Using PET-MAD-S 1.6 in UPET 0.3.1, we calculate the density of 9 crystals that contain oxygen in sequence until one reaches 5.558 g/cm³ within 0.100 g/cm³.

Each candidate's mean atomic mass, known in advance, is given in the table.

| candidate | structure | mean atomic mass (u) |
|---|---|---|
| NaAlO2 | Fd-3m | 20.5 |
| ZrWN2O2 | Pc | 55.8 |
| RbLiTa2O6 | R32 | 55.0 |
| Sr2MgWO6 | I4/m | 47.9 |
| Ag3SeNO3 | R3c | 58.1 |
| Hf2SiGeO8 | Cmm2 | 48.8 |
| V2GaInO8 | P2 | 34.5 |
| NaTaO3 | cubic perovskite | 50.4 |
| HfPbSO2 | P4/mmm | 89.9 |

Prior data on crystals that contain oxygen link a higher mean atomic mass with a higher density in most cases. This relation directs the search.

Starting with Ag3SeNO3, we obtain a density of 6.492 g/cm³.

Too high: the next candidate needs a lower mean atomic mass. Sr2MgWO6, at 47.9 u, yields 6.438 g/cm³.

The value is too high. Next comes V2GaInO8, with a lower mean atomic mass of 34.5 u, giving 5.550 g/cm³.

After three runs, V2GaInO8 satisfies the target with a value of 5.550 g/cm³.